Searching crystals of 5 elements for a given effective hole mass

In this exercise we search among 13 crystals of 5 elements for one whose effective hole mass is 2.00 mₑ within 0.08 mₑ. Each candidate is calculated in turn with WC in GPAW. The crystal structures used here had been relaxed beforehand with another method, PBEsol.

The table below lists, for each candidate, the band gap obtained in earlier calculations.

| candidate | structure | band gap (eV) |
|---|---|---|
| GaInP2N4O2 | P1 | 3.1 |
| ScAlGaIn3N6 | Cm | 0.9 |
| Mg2Cd2Te2SeS | Pmm2 | 1.1 |
| HfSiGePbO8 | Imm2 | 0.8 |
| Li4Ti2SiGeO10 | P-4m2 | 3.5 |
| BaSrC4S4N4 | C2 | 3.7 |
| MgHfZnSnO6 | R3 | 3.1 |
| HfSiGeSnO8 | Imm2 | 2.0 |
| Li4Ti2SiPbO10 | P-4m2 | 1.9 |
| ScZnAlSnN4 | Pm | 0.8 |
| YScTaNbO8 | P2 | 3.7 |
| Mg3HgTe2SeS | P3m1 | 0.4 |
| Li4Ti2SiSnO10 | P-4m2 | 3.3 |

The search is guided by a trend seen in earlier results for crystals of 5 elements. In these, the ones with a larger band gap mostly have a larger effective hole mass as well.

The search opens with Mg2Cd2Te2SeS, whose effective hole mass is 0.30 mₑ. We are below the target and therefore move to a larger band gap. For BaSrC4S4N4, at 3.7 eV, we find 1.98 mₑ. The result meets the condition, so this is the crystal sought, found after two runs.